I want to find the biaxial strain in the (001) plane at which TiGa3 (I4/mmm) has a phonon-limited resistivity at 300 K of 11.2 μΩ cm, within 0.1 μΩ cm. For this, I run PBEsol calculations in the unnamed plane-wave code. The set of settings I can compute is fixed to -0.5, 0, +0.5 and +1 %, and no other setting can be checked.

My first calculation is at 0 %, with a result of 11.7 μΩ cm. This is too high. With only one run, I cannot tell which way to go, so I try +1 % next. It gives 13.0 μΩ cm.

I estimate the target at about -0.38 % with a straight line through the previous two runs. Running at -0.5 %, the nearest setting, I obtain 11.1 μΩ cm. This is close enough to 11.2 μΩ cm, so no further run is needed.